At which biaxial strain in the (0001) plane does Ta2NbN3 (P-6) have a volume per atom of 11.43 Å³, within 0.02 Å³? The calculations below, done with PBEsol in VASP 6.6.1, answer this. Settings other than -1, -0.5, 0, +0.5 and +1 % cannot be run.

Starting at 0 % gives 11.25 Å³. The value so far is too low. Since stretching a crystal usually gives it more volume, the next run was +0.5 %, which gave 11.33 Å³.

Drawing a straight line through the last two results puts the target near +1.12 %. I ran the nearest setting, +1 %, and got 11.42 Å³. The result is within the tolerance. The search is finished after three runs.

For reference, the full list of runs, oldest first:

```
strain (%)  volume per atom (Å³)
0                          11.25
0.5                        11.33
1                          11.42
```